**The minimum direct gap of crystals that contain oxygen and the search for a match**

Among 12 crystals that contain oxygen, we seek one whose minimum direct gap is 7.13 eV, within 0.09 eV. Calculations with HSE06 in Quantum ESPRESSO check the candidates one at a time. Before these calculations, the structures had been relaxed with PBE. The mean atomic mass of every candidate is already known. The table lists it.

| candidate | mean atomic mass (u) |
|---|---|
| BaTiO3 (cubic perovskite) | 46.64 |
| KTaSO2 (P4/mmm) | 56.82 |
| KNbO3 (R3m) | 36.00 |
| SiO2 (rutile) | 20.03 |
| YScO3 (P3m1) | 36.37 |
| BaTiO3 (Amm2) | 46.64 |
| TiSiO4 (P2) | 23.32 |
| BaO (P4/nmm) | 76.66 |
| SrHfO3 (cubic perovskite) | 62.82 |
| LaScAl2O6 (R32) | 33.38 |
| NaNbO3 (R3m) | 32.78 |
| HfTiO4 (P-4m2) | 48.39 |

Earlier results give a useful hint, at least for crystals that contain oxygen. The mean atomic masses and minimum direct gaps mostly move in opposite directions. So a candidate with a higher mean atomic mass likely has a smaller minimum direct gap.

BaTiO3 (Amm2) comes first. It gives 4.41 eV.

That is too low. So the next crystal should have a lower mean atomic mass. We pick SiO2, with 20.03 u. It gives 7.19 eV.

That matches the target of 7.13 eV. The search ends here, after two runs.